**Searching crystals that contain hafnium for a given elastic constant C13**

This part of the data set asks which of 17 crystals that contain hafnium has an elastic constant C13 of 116.6 GPa, within 5.0 GPa. The elastic constant C13 is calculated for one candidate at a time with PET-OMAD-S in UPET. For each candidate, the mean nearest-neighbour distance is already known from previous calculations. These values are listed below.

\begin{tabular}{lr}
\hline
candidate & mean nearest-neighbour distance (Å) \\
\hline
Hf3Ga2Cu4 (P-62m) & 2.51 \\
ZrHf2C3 (I4/mmm) & 2.30 \\
ZrHfN2 (I4\_1/amd) & 2.24 \\
Hf2Ti2VN5 (R-3m) & 2.14 \\
HfNbC2 (P-6m2) & 2.28 \\
Zr3HfWC5 (R3m) & 2.28 \\
Hf2Si2PBr (P4mm) & 2.65 \\
ZrHf2MoN4 (P3m1) & 2.24 \\
Hf2Si (I4/mcm) & 2.71 \\
HfVMoC2 (R3m) & 2.12 \\
HfNbC2 (I4\_1/amd) & 2.25 \\
Hf2MoN3 (P-3m1) & 2.20 \\
HfTaNbC3 (I4mm) & 2.22 \\
Zr3Hf3Al6C10 (P-3m1) & 2.13 \\
Hf2TiNb3N6 (P3m1) & 2.18 \\
Hf3Si3N8 (R-3m) & 1.89 \\
ZrHf2C2N (I4mm) & 2.28 \\
\hline
\end{tabular}

Among crystals that contain hafnium, earlier results suggest that the elastic constant C13 mostly falls as the mean nearest-neighbour distance rises. The search uses this to choose the next candidate.

1. The search starts with Hf2TiNb3N6, whose elastic constant C13 turns out to be 214.4 GPa.
2. That is above the target. The next candidate therefore has a larger mean nearest-neighbour distance: Hf3Ga2Cu4, at 2.51 Å, which gives 104.9 GPa.
3. That is below the target. The next candidate therefore has a smaller mean nearest-neighbour distance: ZrHf2C3, at 2.30 Å, which gives 83.1 GPa.
4. With ZrHf2C3, the result went the wrong way. This shows that the mean nearest-neighbour distance is not the only factor, and the search continues from here. To bring the result up, the search picks a crystal with a smaller mean nearest-neighbour distance: Hf2MoN3 (2.20 Å). It gives 185.9 GPa.
5. To bring the result down, the search picks a crystal with a larger mean nearest-neighbour distance: HfNbC2 (P-6m2) (2.28 Å). It gives 118.3 GPa.

This crystal meets the target of 116.6 GPa, which ends the search.